Among 12 films that contain antimony, one with an ionisation energy of 4.933 eV, within 0.030 eV, was sought. Each candidate was calculated in turn with HSE06 in VASP. All crystal structures came from an earlier relaxation with PBE. The table below lists the band gap of the candidates, taken from earlier calculations.

```
candidate          crystal structure    film  band gap (eV)
AlIn2SbAs2(11-20)               P3m1   8.7 Å          1.589
Al2InSb2As(11-20)               P3m1   4.4 Å          2.134
Sb2Te2Se(010)                     Pm  10.5 Å          0.578
Ga3Sb2As(100)                   Imm2   6.4 Å          0.781
CuSbS2(010)                     Pnma   9.6 Å          1.475
Ga2InSbAs2(11-20)               P3m1   4.3 Å          1.946
GeSnSb2Te5(010)                   Cm   6.2 Å          1.057
Al4Sb2AsP(11-20)                 R3m  10.5 Å          1.157
Ga2InSb3(010)                   Imm2  20.2 Å          0.841
AlGa2SbP2(11-20)                P3m1   6.1 Å          0.881
GaInSbAs(11-20)                  R3m   8.8 Å          1.377
In2SbAs(11-20)                  P3m1   9.0 Å          1.411
```

The choice of the next candidate was guided by earlier results for films that contain antimony: in these, a larger band gap was mostly found together with a higher ionisation energy.

1. The first candidate was Al2InSb2As(11-20), with an ionisation energy of 5.610 eV.
2. This was too high, so a crystal with a smaller band gap came next: GeSnSb2Te5(010), with a band gap of 1.057 eV. It gave 4.830 eV.
3. A straight line through the last two results put the target at a band gap of about 1.199 eV. Of the crystals left, Al4Sb2AsP(11-20) came nearest (1.157 eV), and it gave 5.407 eV.

The search closed without a result. From the values obtained and the rule that guided the choice of candidates, the band gap sought lay between 1.057 eV and 1.157 eV. Of the candidates still untried, none fell between these limits. Among the crystals computed, GeSnSb2Te5(010) was closest, at 4.830 eV.